The question here is the biaxial strain in the (10-10) plane at which SiO2 (P6_222) attains a strain normal to the plane of 1.39 %, within 0.30 %, and it is answered by calculations with PBEsol in VASP. Runs could be performed at -3, -1.5, +1.5 and +3 % and at no other settings.

Starting at +1.5 %, the value obtained is -1.57 %.

The value so far was too low. Since a crystal that is stretched in a plane usually gets thinner across it, the next run moved to -3 %, which gave 3.09 %.

Drawing a straight line through the last two results puts the target near -1.4 %, so the next run is at -1.5 %, the closest setting available. It gives 1.55 %.

That result is within the tolerance, and no further runs were needed.